Using PBEsol in GPAW, I searched for the pressure at which Cd2SnTeSe2 (P3m1) has a volume per atom of 22.927 Å³, with a tolerance of 0.100 Å³. Because the available runs cover just 0, 1.5, 3, 4.5 and 6 GPa, the question can only be answered to the resolution of these settings.

I started at 0 GPa, which gives 24.893 Å³. It is known that pressure lowers the volume per atom. As the result up to this point was too high, this pointed towards 1.5 GPa, which gave 24.325 Å³.

The last two runs, joined by a straight line, point to about 5.2 GPa. At 4.5 GPa, the closest setting to that, the value is 23.372 Å³. A straight line through the last two runs reaches the target at about 5.9 GPa. The nearest available setting is 6 GPa, which gives 22.964 Å³. This is within the tolerance, so the search ended here.